Using the unnamed code with r2SCAN+rVV10, defect formation energy is calculated candidate by candidate to find which of 15 point defects in crystals that contain silicon reaches 9.08 eV within 0.40 eV.

As a starting point, the table below gives the outward shift of the neighbours of each candidate from earlier calculations.

```
candidate    crystal structure                                                defect  mean outward shift of neighbours (Å)
CdSiSnO5                  C2/c                   Si-on-Sn antisite, cell of 48 atoms                                 -0.22
Ti2CoNi2Si4               P3m1  Ni vacancy (next to 5 Si and 3 Ti), cell of 35 atoms                                 -0.06
SiGeO4                    Cmmm                          Si vacancy, cell of 23 atoms                                  0.12
CoCuSi4                   R-3m    Cu-on-Si antisite (10-fold site), cell of 24 atoms                                 -0.01
Si3Ge4Sn                  P3m1            Si vacancy (site 3 of 3), cell of 31 atoms                                 -0.14
Zr2V2SiGe                 P4mm                          Ge vacancy, cell of 23 atoms                                 -0.02
Ti2MoSi6                  C222                          Mo vacancy, cell of 35 atoms                                 -0.04
Th2SiGe                 Pmc2_1  Th vacancy (next to 4 Ge and 3 Si), cell of 31 atoms                                  0.02
Si3GeO8                     P1             O vacancy (site 2 of 8), cell of 23 atoms                                 -0.18
BaSi2                CdI2 type                   Ba-on-Si antisite, cell of 54 atoms                                  0.19
Si4C                      C2/m            Si vacancy (site 2 of 4), cell of 29 atoms                                 -0.35
Si3N4                   P6_3/m                          Si vacancy, cell of 41 atoms                                  0.11
Mg2SiO4                 spinel                          Mg vacancy, cell of 55 atoms                                  0.08
SiC4                      R-3m                    C-on-Si antisite, cell of 70 atoms                                 -0.19
SiGe2Sn                  P-4m2                   Ge-on-Sn antisite, cell of 32 atoms                                 -0.13
```

Earlier results for point defects in crystals that contain silicon indicate that those with a larger outward shift of the neighbours mostly have a higher defect formation energy, which is used to guide the search. The calculation for the Si vacancy in Si3Ge4Sn comes first and returns 2.80 eV. Next is the Mg vacancy in Mg2SiO4, whose outward shift of the neighbours of 0.08 Å is larger. Its result is 9.07 eV. This identifies the crystal sought, which concludes the search.